Using CP2K 2026.2 with LDA, 14 crystals of the Cu3Au type are screened one at a time for a lattice parameter a of 4.71 Å, within 0.05 Å. For guidance, the table gives the already known mean atomic mass of every candidate.

```
candidate  mean atomic mass (u)
GaNi3                     61.45
CaTl3                    163.30
ZrZn3                     71.84
La3Al                    110.93
Ti3Sn                     65.58
La3Sn                    133.86
LaSn3                    123.76
Zr3Al                     75.16
Mn3Ge                     59.36
NaSn3                     94.78
LaBi3                    191.46
YAl3                      42.46
YIn3                     108.34
YGa3                      74.52
```

For crystals of the Cu3Au type, earlier results link a higher mean atomic mass to a larger lattice parameter a in most cases. The choice of candidates follows that trend. First up is ZrZn3, at 3.96 Å. Too low. Moving to a higher mean atomic mass, the next candidate is La3Sn (133.86 u), which gives 4.95 Å. From the last two results, a linear estimate calls for a mean atomic mass of roughly 118.82 u. Next is LaSn3, with 123.76 u, returning 4.71 Å. That matches the target of 4.71 Å, and the search ends after three runs.